## The band gap of crystals of three elements: a screening for a specified value

This search aims to identify, among 14 crystals of three elements, one whose band gap equals 4.777 eV within 0.200 eV. The band gap of each candidate is computed individually with PBEsol0 in VASP. The crystal structures had been relaxed with PBE beforehand.

The candidates are listed below together with their mean atomic mass, which is known in advance.

| candidate | structure | mean atomic mass (u) |
|---|---|---|
| MgHfO3 | P4mm | 50.16 |
| GePbCl4 | R-3m | 70.27 |
| CsSnBr3 | cubic perovskite | 98.27 |
| Cd4TeSe3 | P-43m | 101.77 |
| BaZrO3 | Imma | 55.31 |
| SiCO4 | C2 | 17.35 |
| HfSiO4 | P2 | 45.10 |
| TiZnO3 | R3c | 32.25 |
| ZrHfO4 | P2_1/m | 55.62 |
| Cd2HgS3 | P3m1 | 86.93 |
| CaTiO3 | cubic perovskite | 27.19 |
| KNbO3 | cubic perovskite | 36.00 |
| CsPbBr3 | cubic perovskite | 115.96 |
| Sc2I3Br3 | P-6 | 88.79 |

The choice of the next candidate is guided by earlier results for crystals of three elements, in which a higher mean atomic mass is mostly accompanied by a smaller band gap. For Sc2I3Br3, the first candidate, the result is 3.199 eV. Since the value falls short of the target, the next candidate should have a lower mean atomic mass. The calculation for GePbCl4, whose mean atomic mass is 70.27 u, gives 4.554 eV. A linear estimate through the last two points indicates a mean atomic mass of about 67.22 u for the target. The remaining candidate nearest to this is ZrHfO4, at 55.62 u, which gives 6.607 eV. The search was closed after three runs. The range in which the sought mean atomic mass should lie, 55.62 u to 70.27 u, was inferred from the accumulated results and the guiding rule. No untried candidate falls within it. The closest result was 4.554 eV, obtained for GePbCl4.